Using rev-vdW-DF2 in VASP 6.6.1, we compute the density of states near the Fermi level of 9 crystals that contain titanium one by one until a candidate reaches 0.89 states/eV per atom within 0.02 states/eV per atom. The crystal structures come from a prior relaxation with LDA.

We list the known mean atomic mass of the candidates below.

| candidate | structure | mean atomic mass (u) |
|---|---|---|
| TiIrO4 | Cmmm | 50.68 |
| Ti2CoCu | P2_1/m | 54.55 |
| LiTiS2 | P-3m1 | 29.73 |
| TiN | rock salt | 30.94 |
| Ti2CuIr | P2_1/m | 87.88 |
| TiSi | Pnma | 37.98 |
| Ti2CuRu | P2_1/m | 65.09 |
| Ti2VCu3 | P3m1 | 56.22 |
| Ti2NiCu | P2_1/m | 54.49 |

The choice follows a trend from earlier results: among crystals that contain titanium, a higher mean atomic mass mostly comes with a higher density of states near the Fermi level.

The first candidate is TiIrO4, whose density of states near the Fermi level comes out at 0.36 states/eV per atom. Since the result is too low, the next candidate has a higher mean atomic mass. Ti2CuIr (87.88 u) gives 0.89 states/eV per atom. This crystal fulfils the criterion, which concludes the search.